In3Ag3Sn2 (Pmm2): the pressure needed for a wanted volume per atom

The aim is to find the pressure at which In3Ag3Sn2 (Pmm2) has a volume per atom of 21.650 Å³, to within 0.060 Å³. I use PET-OMAD-S in UPET. I can run calculations only at the following settings: 0, 1, 2 and 4 GPa.

Run one, at 0 GPa: 22.294 Å³.

My current result is too high, and pressure lowers the volume per atom. I therefore chose 2 GPa and obtained 21.610 Å³.

This meets the target within the tolerance, which ends the search after two runs.

I estimate by interpolation that exactly 21.650 Å³ corresponds to about 1.88 GPa.